# Search among films that contain oxygen for a set electron affinity

Which of these 13 films that contain oxygen has an electron affinity of 4.219 eV, within 0.100 eV? We calculate the electron affinity one candidate at a time, using LDA in SIESTA. All geometries come from a prior relaxation with r2SCAN.

Earlier runs already give the band gap for all candidates. See the table.

```
candidate	crystal structure	film	band gap (eV)
Ga2O3(100)	C2/m	11.9 Å	2.08
KNa2AsO4(100)	I-42m	5.7 Å	3.33
SrBi2O6(11-20)	P-31m	5.6 Å	0.79
TiO2(001)	rutile	7.4 Å	1.45
ScInO3(11-20)	R3m	3.4 Å	2.09
MgHf2O5(001)	Cmcm	5.2 Å	3.37
IrO2(110)	I4_1/amd	5.5 Å	0.16
LiNbO3(001)	C2/c	19.6 Å	2.63
ZrO2(100)	C2/m	19.0 Å	4.15
ZnCdO2(010)	Cm	8.5 Å	0.84
MgZn2Cd3O6(10-10)	P31m	15.2 Å	0.74
NaSbO3(100)	Pnma	11.0 Å	0.81
Ge2SnO6(001)	C2/c	10.6 Å	1.07
```

Guide for the choice: among films that contain oxygen, a larger band gap has mostly come with a smaller electron affinity in earlier results.

Start: ScInO3(11-20), with an electron affinity of 3.761 eV. Too low. Next is a crystal with a smaller band gap: TiO2(001), at 1.45 eV. It gives 4.247 eV. This crystal fits the target 4.219 eV. The search ends here, after two runs.